**Screening crystals of four elements for a target net spin moment per atom**

Which of 11 crystals of four elements has a net spin moment per atom of 0.521 μB, within 0.020 μB? This was determined by calculating the net spin moment per atom of one candidate at a time in Quantum ESPRESSO 7.5 with PBEsol.

The following table lists the previously calculated density of states near the Fermi level of each candidate.

<table>
<tr><th>candidate</th><th>structure</th><th>DOS within 0.2 eV of the Fermi level (states/eV per atom)</th></tr>
<tr><td>MnCoPt2B2</td><td>Cm</td><td>0.7</td></tr>
<tr><td>Mn6GeSnC2</td><td>P4/mmm</td><td>0.7</td></tr>
<tr><td>La2CoGeO6</td><td>P4/mmm</td><td>0.3</td></tr>
<tr><td>FeNiAsBr</td><td>P3m1</td><td>1.2</td></tr>
<tr><td>MnFeCoSn</td><td>F-43m</td><td>0.9</td></tr>
<tr><td>ScGaCuO4</td><td>R3m</td><td>0.4</td></tr>
<tr><td>Ba2CoMoO6</td><td>Fm-3m</td><td>0.4</td></tr>
<tr><td>ZrHfCrN3</td><td>I4mm</td><td>0.3</td></tr>
<tr><td>Ca2MnFeSi2</td><td>P-4m2</td><td>0.6</td></tr>
<tr><td>TaNbCrN3</td><td>Imm2</td><td>0.6</td></tr>
<tr><td>SrCaCr2O5</td><td>Pmmm</td><td>0.6</td></tr>
</table>

Previous results on crystals of four elements were used as a guide. For these, a higher density of states near the Fermi level has mostly been accompanied by a larger net spin moment per atom.

Starting with MnFeCoSn, a value of 1.033 μB is found.

As the result is above the target, ScGaCuO4 was chosen next for its lower density of states near the Fermi level (0.4 states/eV per atom). This gives 0.126 μB.

This is too low, so a crystal with a higher density of states near the Fermi level is taken next: MnCoPt2B2, with a density of states near the Fermi level of 0.7 states/eV per atom. It gives 0.692 μB.

Too high a value is obtained, so the search moves to a lower density of states near the Fermi level. Ca2MnFeSi2, at 0.6 states/eV per atom, gives 0.518 μB.

With the target of 0.521 μB matched within tolerance, the search ends at this crystal after four runs.